The task: find the thickness of a film with (11-20) faces at which TiMoN2 (P-6m2) has a mean nearest-neighbour distance of 2.0627 Å, to within 0.0020 Å. Each run is a PBEsol calculation in VASP. Only the settings 4.3, 5.7, 7.1 and 8.5 Å are available for runs.

Start with 5.7 Å: the result is 2.0326 Å.

Too low. To learn which way to move, we run a second time at 8.5 Å and get 2.0618 Å. The result is within the tolerance, so no more runs are needed. The search took two runs.